# Tuning the mean nearest-neighbour distance of Sr2TiSnO6 (P4/mmm) by shear strain between [110] and [001]

Calculations with rigid-ion Morse in LAMMPS were used to locate the shear strain between [110] and [001] at which the mean nearest-neighbour distance of Sr2TiSnO6 (P4/mmm) came to 2.1270 Å, within 0.0008 Å. Only the settings 0, +2.25, +4.5 and +6.75 % were available for the calculations.

A first calculation was performed at 0 % and yielded 2.1369 Å. An extreme setting was used first, and its result was too high. This left settings on one side only. Of these, +4.5 % was calculated next, with a result of 2.1268 Å. The result was accordingly accepted as matching the target of 2.1270 Å, and the search was stopped. Interpolated between the runs, the value of 2.1270 Å corresponded to a setting of about +4.41 %.